The aim is to find the biaxial strain in the (11-20) plane at which ZnSiN2 (P3m1) has a volume per atom of 10.949 Å³, to within 0.020 Å³. Each run uses PBE in CP2K 2026.2. No setting other than 0, +1, +2 and +3 % is available for a run.

The first run, at 0 %, gives 10.796 Å³.

It is established that stretching a crystal usually gives it more volume. With the value so far too low, the search continues at +1 %. The result is 10.949 Å³.

The search ends here, after two runs. The result is within the tolerance.